Using PBEsol in VASP, we determine at which share of Te replaced by S the bulk modulus of HgTe (zinc blende) comes to 51.07 GPa, within 1.00 GPa. The runs were limited to 0, 25, 50, 75 and 100 %, and any answer has to be chosen from among these settings.

Run one is made at 0 %. It gives 42.04 GPa. Run one used an extreme setting and fell short of the target. With only one direction left to try, 50 % came next and gave 49.22 GPa. Since the last step helped but fell short, we move further, to 75 %, where the value is 54.14 GPa. The search ends without a match. Settings 50 % and 75 % sit next to each other and their results enclose 51.07 GPa, yet both fall outside the tolerance. The best available choice is 50 %, giving 49.22 GPa, and a straight line between the two results would reach the target near 59 %.